**Finding a crystal with the right shear modulus among crystals of space group R3m that contain phosphorus**

Here there are 12 crystals of space group R3m that contain phosphorus, and the goal is the one whose shear modulus comes to 41.9 GPa, within 1.0 GPa. Each candidate is calculated separately with MACE-MPA-0, using MACE 0.3.16.

From earlier calculations we already know the formation energy of each candidate, which is listed here:

| candidate | formation energy (eV/atom) |
|---|---|
| MgSnAsP | -0.306 |
| AlGaPN | -0.458 |
| Al4Sb3As3P4 | -0.178 |
| Ga7As3P4 | -0.390 |
| Al8P7N | -0.620 |
| Al4SbAsP2 | -0.430 |
| AlGa4P5 | -0.471 |
| Al2AsP | -0.551 |
| Ga5As2P2N | -0.261 |
| Ga2AsP | -0.386 |
| Al2Ga3Bi2P3 | -0.162 |
| In2AsP | -0.234 |

So, going by earlier results for crystals of space group R3m that contain phosphorus, a higher formation energy mostly means a lower shear modulus, and that is how the candidate is chosen. The first candidate is Ga5As2P2N, with a shear modulus of 29.7 GPa. The value is too low. The next choice is therefore Al4SbAsP2, which has a lower formation energy of -0.430 eV/atom, and its result is 34.1 GPa. Since that is too low, AlGa4P5, with a lower formation energy of -0.471 eV/atom, is next. Result: 41.5 GPa. So this is the crystal we were looking for.